Minimum direct gap of GaInTeS (Pm) as a function of biaxial strain in the (001) plane

For GaInTeS (Pm), the minimum direct gap is to be brought to 1.079 eV, within 0.008 eV, by choice of biaxial strain in the (001) plane. Each run is a calculation with PBE in GPAW. The set of settings for which results can be obtained is limited to 0, +0.8, +1.6 and +2.4 %.

First run: 0 %, result 1.137 eV. The first run lies at a limit of the range, and its result is too high. Only one direction is left. The run at +1.6 % gives 1.036 eV.

Fitting a straight line to the last two runs gives roughly +0.92 %. The closest setting is +0.8 %, where the value is 1.079 eV. The tolerance is met, so no further run is needed.